To find the biaxial strain in the (0001) plane that gives Cu (hcp) an in-plane stress of -6.19 GPa (within 0.50 GPa), I ran LAMMPS with EAM at several settings. The calculations can only be done at -2, -1, +1 and +2 %, so those are the values to pick from.

The starting point was +2 %, which gave 4.77 GPa.

The value so far is too high. We know that more stretching needs more tensile stress. So I tried +1 % next. It gives 2.50 GPa.

Drawing a straight line through the last two points gives about -2.8 %. The closest I could run was -2 %, which gave -5.89 GPa.

This lies within the tolerance of the target. The search took three runs.